Calculations with non-SCC DFTB+LJ in DFTB+ 25.1 determine the pressure at which the minimum direct gap of H8C14N (C2/c) comes to 1.79 eV, within 0.01 eV. Structures had been relaxed with rVV10 before these calculations. Calculations are available only at 0, 1.5, 3, 4.5 and 6 GPa.

First run: 0 GPa, with 1.84 eV. With the first run at an extreme setting giving too high a value, the search can continue on one side only. It continues with 3 GPa, which gives 1.79 eV. This meets the target within the tolerance, and no further runs are needed.